The task is to find, among 11 films with (10-10) faces, a crystal whose surface energy is 0.401 J/m² within 0.070 J/m². I run MACE-MPA-0 in MACE for one candidate after another. For each candidate, the mean nearest-neighbour distance is known from earlier work, and I collect the values in the following table.

| candidate | crystal structure | film | mean nearest-neighbour distance (Å) |
|---|---|---|---|
| ZnTe(10-10) | P6_422 | 13.5 Å | 2.667 |
| ScTe(10-10) | NiAs type | 7.0 Å | 2.898 |
| ZrHf2C3(10-10) | P-3m1 | 8.5 Å | 2.199 |
| GaInBiI(10-10) | P6_3mc | 8.8 Å | 2.945 |
| AlGaInAs3(10-10) | P6_3mc | 3.5 Å | 2.481 |
| InSb(10-10) | wurtzite | 12.1 Å | 2.833 |
| MgAlAu2(10-10) | P6_3/mmc | 7.6 Å | 2.656 |
| Ni6Ge2P(10-10) | P-62m | 5.3 Å | 2.294 |
| Ti3Al2Mo(10-10) | P-3m1 | 7.7 Å | 2.669 |
| TaNbN2(10-10) | P-3m1 | 10.0 Å | 2.158 |
| TaN(10-10) | NiAs type | 5.1 Å | 2.126 |

I choose the candidates using a trend from earlier results: among films with (10-10) faces, the surface energy is mostly lower where the mean nearest-neighbour distance is larger. Starting with TaN(10-10), I find 1.863 J/m². The result is above the target. I therefore choose AlGaInAs3(10-10), with a larger mean nearest-neighbour distance of 2.481 Å, and get 0.449 J/m². It matches the target of 0.401 J/m² within the tolerance, so this is the crystal I was looking for.